## The strain along [001] under uniaxial stress at which TiVFe2 (P4/mmm) reaches a target density

To find where the density of TiVFe2 (P4/mmm) equals 7.02 g/cm³ within 0.01 g/cm³, we vary the strain along [001] under uniaxial stress and calculate each setting with MACE-MPA-0 in MACE. We compute this quantity only at 0, +1.2, +2.4 and +3.6 %.

Starting at 0 %, we obtain a value of 7.07 g/cm³. With the current value too high, we turn to +2.4 %, because stretching a crystal usually lowers its density. This run yields 7.02 g/cm³. This result lies within the tolerance, and the search ends.